## Ba2YNbO6 (Fm-3m): dependence of the mean nearest-neighbour distance on shear strain between [110] and [001]

Target: a mean nearest-neighbour distance of 2.222 Å (tolerance 0.001 Å) for Ba2YNbO6 (Fm-3m), adjusted through the shear strain between [110] and [001]. Method: PBE, VASP. Within this data set, the setting takes the values 0, +1.8, +3.6 and +5.4 % only.

The first run, at 0 %, gives 2.235 Å. A value that is too high at the very end of the range leaves only the settings on one side to be tried, and the search accordingly moved to +1.8 %, where the result was 2.229 Å. A straight line through the last two runs reaches the target at about +3.9 %. The nearest available setting is +3.6 %, which gives 2.223 Å. This meets the target within the tolerance, so the search terminates.